Which of 10 crystals of space group P6_3/mmc has a maximum zone-centre phonon frequency without LO shift of 408.31 cm⁻¹, within 20.00 cm⁻¹? We calculate the maximum zone-centre phonon frequency without LO shift for one candidate at a time, using PBEsol in SIESTA 5.4.2.

For every candidate, the mean nearest-neighbour distance is already known from earlier calculations. Here they are.

\begin{tabular}{lr}
\hline
candidate & mean nearest-neighbour distance (Å) \\
\hline
ScAuSn & 2.857 \\
GaAuO2 & 2.027 \\
ScInO3 & 2.084 \\
Li3P & 2.483 \\
K2AgAs & 3.050 \\
TaSnS2 & 2.548 \\
InCuO2 & 1.919 \\
Re & 2.730 \\
ScN & 2.136 \\
Na2MgSn & 3.094 \\
\hline
\end{tabular}

Earlier results for crystals of space group P6_3/mmc show that those with a larger mean nearest-neighbour distance mostly have a lower maximum zone-centre phonon frequency without LO shift. We use this to guide the choice.

The search opens with ScInO3, whose maximum zone-centre phonon frequency without LO shift turns out to be 640.04 cm⁻¹.

That is too high, so next we pick a crystal with a larger mean nearest-neighbour distance: TaSnS2, at 2.548 Å. It gives 398.82 cm⁻¹.

This is within the tolerance of the target, so this crystal is the one we were looking for.